One candidate at a time, r2SCAN calculations in VASP give the mean nearest-neighbour distance of 11 crystals that contain ruthenium until one reaches 2.609 Å, within 0.020 Å.

Already at hand is the mean atomic mass of every candidate:

```
candidate          mean atomic mass (u)
PtRu7 (P-6m2)                     112.8
Ta3Ru (Cmcm)                      161.0
TaAlCoRu (P4mm)                    92.0
ZrHf2RuN4 (Pmmm)                   75.7
GaRu2P (P2_1)                      75.7
Ti2TaRuO8 (Pmmm)                   42.1
Co2NiRuSi8 (Cmmm)                  41.9
Co2NiRuSi8 (C2/m)                  41.9
ZrRuSi2 (P4/mmm)                   62.1
RuRe3 (P2_1/m)                    164.9
TiVRu2 (Heusler)                   75.2
```

Earlier results for crystals that contain ruthenium show that a higher mean atomic mass mostly goes with a larger mean nearest-neighbour distance. This guides the choice. Starting with Ti2TaRuO8 gives 1.966 Å. The last result is below the target, so the search moves to a higher mean atomic mass. Ta3Ru, with 161.0 u, gives 2.715 Å. The last result is above the target, so the search moves to a lower mean atomic mass. TaAlCoRu, with 92.0 u, gives 2.597 Å. The search ends here, after three runs. This crystal is the one sought.